Adjusting biaxial strain in the (0001) plane to reach a target density in YGaN2 (P3m1)

Target for this search: a density of 5.467 g/cm³ for YGaN2 (P3m1), within 0.008 g/cm³, set by choosing the biaxial strain in the (0001) plane. The runs are done with PBEsol in VASP 6.6.1. We can run the calculations at -3, -2, -1 and 0 %, and at no other settings.

Starting at -1 %, the calculation gives 5.351 g/cm³. Our value at this stage is too low, and stretching a crystal usually lowers its density. The next setting is therefore -3 %, with a result of 5.463 g/cm³. The search is complete after two runs, since the value meets the tolerance.